## Finding the isotropic strain at which BaS (zinc blende) reaches a target band gap

The question: at which isotropic strain does the band gap of BaS (zinc blende) reach 3.03 eV, within 0.01 eV? We answer it with r2SCAN calculations in the unnamed plane-wave code. Only -1.76, 0, +0.81 and +2.57 % can be used as settings.

At +2.57 %, the first run gives 2.95 eV. As the first run was made at an end of the range and fell short, there is just one direction left to explore. Trying +0.81 % gives 3.03 eV. That is close enough to 3.03 eV. We stop here.